The task: find the biaxial strain in the (001) plane at which Ni3Pt3Si2Ge (I-4m2) has a mean nearest-neighbour distance of 2.380 Å, give or take 0.001 Å. Each trial is a PBEsol calculation run in VASP 6.6.1. Keep in mind that results can be obtained for -0.75, 0, +0.75 and +1.5 % only, so those are the settings we can check.

As a starting point we take 0 %, which gives 2.375 Å. With the result too low, we use a piece of physics: stretching a crystal usually moves its atoms apart. That puts the next setting at +1.5 %, and the calculation gives 2.384 Å. From the last two results, a straight line suggests about +0.83 %. So we try +0.75 %, the nearest available setting. The result is 2.380 Å. The result falls within the tolerance, so the search is finished after three runs.